# Worked example: choosing among crystals of space group R3m by shear modulus

We want to find, among 10 crystals of space group R3m, a crystal with a shear modulus of 38.3 GPa, allowing 2.0 GPa either way. The shear modulus is calculated one candidate after another with SevenNet-l3i5+D3(BJ) in SevenNet 0.13.0. The mean nearest-neighbour distance of every candidate is already known from earlier calculations, and the values are collected in the following table.

```
candidate   mean nearest-neighbour distance (Å)
MgHgTeSe                                  2.659
Bi2TeSeS                                  2.949
BaSrSO                                    2.796
GaInSe2                                   2.562
AlInO3                                    1.946
AlSbTeSe2                                 2.722
ZnInTlO4                                  2.099
Cs2CdSeSO6                                1.981
LiCd5O3F5                                 2.155
LuScO3                                    2.085
```

Earlier results for crystals of space group R3m show that mean nearest-neighbour distance and shear modulus mostly move in opposite directions, so that a larger mean nearest-neighbour distance tends to go with a smaller value of shear modulus. We use this to guide the choice among the candidates. For AlSbTeSe2, our first candidate, the result is 13.9 GPa. We are below the target and therefore move to a smaller mean nearest-neighbour distance. For LiCd5O3F5, at 2.155 Å, we find 19.3 GPa. Since the result is too low, we choose AlInO3, whose mean nearest-neighbour distance of 1.946 Å is smaller. The calculation gives 82.3 GPa. The value lies above the target, so the next candidate should have a larger mean nearest-neighbour distance. We take ZnInTlO4, with 2.099 Å, and obtain 35.0 GPa. A straight line through the last two results puts the target at a mean nearest-neighbour distance of about 2.088 Å. Of the candidates left, LuScO3 comes nearest with 2.085 Å, and it gives 60.8 GPa. Having completed five runs, we can state the outcome of the exercise. The rule of the search, read against the results obtained, requires a mean nearest-neighbour distance between 2.085 Å and 2.099 Å if the crystal is to reach 38.3 GPa. Since none of the remaining candidates has a mean nearest-neighbour distance in that range, the search stops here without a match, the nearest result being 35.0 GPa for ZnInTlO4.